### On the biaxial strain in the (0001) plane at which Ba2LaIrO6 (R-3) attains a set strain normal to the plane

The biaxial strain in the (0001) plane is to be found at which Ba2LaIrO6 (R-3) has a strain normal to the plane of -1.254 %, within 0.300 %. Calculations are done with PBE in VASP 6.6.1. No settings other than -2.4, -1.2, +1.2 and +2.4 % are available for runs.

First, +2.4 % is tried, giving -2.535 %. The value so far is too low. Since a crystal that is stretched in a plane usually gets thinner across it, -1.2 % was run next. It gave 1.700 %. A straight line through the last two runs reaches the target at about +1.3 %. The nearest available setting, +1.2 %, gives -1.378 %. The target of -1.254 % is met within the tolerance. The search is complete after three runs.